# A search over the strain along [001] under uniaxial stress for a chosen density of NiWO4 (P2/c)

This search aims to find the strain along [001] under uniaxial stress at which NiWO4 (P2/c) attains a density of 8.038 g/cm³, to within 0.005 g/cm³, using r2SCAN calculations in VASP. Because the runs could be performed only at -3.6, -2.4, -1.2 and 0 %, the search for the wanted value is restricted to these settings.

A first calculation at 0 % gives 7.967 g/cm³. The value so far was too low. Because stretching a crystal usually lowers its density, the next run used -1.2 %, which gave 8.004 g/cm³. The straight line through the two latest points crosses the target at about -2.3 %, and the nearest available setting, -2.4 %, yields 8.039 g/cm³. This lies within the tolerance, so the search ends here.